So, for InS (single layer), we're looking for the biaxial strain in its plane where the electron affinity comes out at 3.772 eV, within 0.020 eV. Each run is a PBE0@PBE calculation in GPAW 26.7.0. These calculations start from structures relaxed earlier with another method, namely PBEsol. Before guessing, remember that the setting can only be -1.5, -0.75, 0, +0.75 and +1.5 %, because those are the runs we are able to do.

The first run, at 0 %, gives 3.821 eV. That's too high, and from one run we can't tell which way to move, so the next run is at +1.5 %. It gives 4.004 eV. Drawing a straight line through these two points, the target falls at roughly -0.40 %. We go to -0.75 %, the closest setting we can use, and get 3.735 eV. Here the target, 3.772 eV, is bracketed by -0.75 % and 0 %, and there is nothing available in between. Neither result is close enough. -0.75 % comes nearest, at 3.735 eV. Interpolating linearly, the target would sit at roughly -0.43 %.